The target is a minimum optical phonon frequency of 68.32 cm⁻¹, with a tolerance of 4.00 cm⁻¹. There are 12 crystals that contain zirconium to choose from. Each minimum optical phonon frequency comes from a PET-OMat-S calculation in UPET 0.3.1.

Each candidate has a known bulk modulus from previous calculations. The table shows these values.

```json
[
  {"candidate": "ZrV2N3", "structure": "P-3m1", "bulk modulus (GPa)": 233},
  {"candidate": "ZrVRuN3", "structure": "P-6", "bulk modulus (GPa)": 234},
  {"candidate": "CaZrCo10", "structure": "P6/mmm", "bulk modulus (GPa)": 137},
  {"candidate": "ZrTi3Si4", "structure": "Pm", "bulk modulus (GPa)": 142},
  {"candidate": "ZrHf2NiSi4", "structure": "Pm", "bulk modulus (GPa)": 127},
  {"candidate": "Zr2NbC", "structure": "P6_3/mmc", "bulk modulus (GPa)": 137},
  {"candidate": "ZrHf2C2N", "structure": "P3m1", "bulk modulus (GPa)": 236},
  {"candidate": "ZrTaIr2Si2", "structure": "Pmn2_1", "bulk modulus (GPa)": 223},
  {"candidate": "ZrHf3Nb2N6", "structure": "P3m1", "bulk modulus (GPa)": 253},
  {"candidate": "ZrZnCu2S4", "structure": "I-4", "bulk modulus (GPa)": 74},
  {"candidate": "ZrSi5Ge4C2", "structure": "Cm", "bulk modulus (GPa)": 88},
  {"candidate": "ZrCrMo4N6", "structure": "P3m1", "bulk modulus (GPa)": 288}
]
```

Among crystals that contain zirconium, a higher bulk modulus usually goes with a higher minimum optical phonon frequency. The search uses this to pick the next candidate.

The first candidate is ZrVRuN3. Its minimum optical phonon frequency comes out as 107.74 cm⁻¹.

This lies above the target. Next is ZrTi3Si4, whose bulk modulus is lower, at 142 GPa. Its result is 159.38 cm⁻¹.

This goes against the rule of thumb. ZrTi3Si4 moved the result away from the target. Factors other than the bulk modulus play a part. As the last result is too high, we move to ZrZnCu2S4, whose bulk modulus is lower at 74 GPa, and obtain 67.70 cm⁻¹.

This crystal reaches 68.32 cm⁻¹ within the tolerance. The search stops here.